### Finding a match for a specified maximum zone-centre phonon frequency without LO shift among crystals that contain nitrogen

The goal was to identify which of 12 crystals that contain nitrogen has a maximum zone-centre phonon frequency without LO shift of 624 cm⁻¹ to within 20 cm⁻¹. For this purpose, the maximum zone-centre phonon frequency without LO shift was calculated with LDA in CP2K, one candidate after another. The known values of the mean atomic mass for the candidates are collected in the following table.

| candidate | structure | mean atomic mass (u) |
|---|---|---|
| Ga2PN | R3m | 46 |
| YSc2N3 | Immm | 37 |
| InSbAsN | P3m1 | 81 |
| Sc2GaN3 | P-3m1 | 34 |
| Si3N4 | P6_3/m | 20 |
| ScInN2 | P4/mmm | 47 |
| B2PN | P3m1 | 17 |
| GaInN2 | R-3m | 53 |
| Sc2AlN3 | Immm | 26 |
| ScAl3N4 | Pm-3m | 23 |
| Ni2BrN | P-4m2 | 53 |
| GaN | rock salt | 42 |

For crystals that contain nitrogen, a higher mean atomic mass has mostly been found alongside a lower maximum zone-centre phonon frequency without LO shift in earlier results, which informed the order in which candidates were examined.

The search started with GaN, whose maximum zone-centre phonon frequency without LO shift comes out as 243 cm⁻¹. As the value lies below the target, the search continued with B2PN, which has a lower mean atomic mass of 17 u and gives 989 cm⁻¹. A straight line through the last two results puts the target at a mean atomic mass of about 29 u. Of the candidates left, Sc2AlN3 comes nearest, with 26 u. It gives 643 cm⁻¹. The crystal thus meets the target of 624 cm⁻¹ within the tolerance and is the one the search was aimed at.